Tuning the minimum direct gap of CdO (wurtzite) through the thickness of a film with (11-20) faces

To find the thickness of a film with (11-20) faces for which the minimum direct gap of CdO (wurtzite) equals 2.049 eV within 0.040 eV, we run a series of HSEsol calculations in VASP. We used crystal structures relaxed earlier with PBEsol. Runs are only possible at the following settings: 3.6, 5.4, 7.2 and 9.1 Å.

We start at 9.1 Å, which gives 1.712 eV.
With the first run already at an end of the range and its value too low, there was just one direction left to go. Moving that way to 7.2 Å gave 1.891 eV.
That moved toward the target without reaching it, so the next run goes further, to 3.6 Å, and gives 2.597 eV.
Because the target sits between the values at 3.6 Å and 7.2 Å, we choose 5.4 Å next and obtain 2.075 eV.
With the result inside the tolerance around the target of 2.049 eV, the search is complete.